The minimum direct gap of MgZnO2 (R3m) is to be brought to 2.17 eV, within 0.01 eV, by choosing the thickness of a film with (11-20) faces. Calculations use PBE in VASP 6.6.1. Only the settings 4.9, 6.5, 8.2 and 9.8 Å are available for calculation.

At 6.5 Å, the first run yields 2.11 eV. The value is too low. The direction is not yet known, so a further run is made at 9.8 Å. It yields 1.94 eV.

The last step was in the wrong direction. Going the other way, the run at 4.9 Å gives 2.17 eV. This result matches the target of 2.17 eV within the tolerance. The search ends here, after three runs.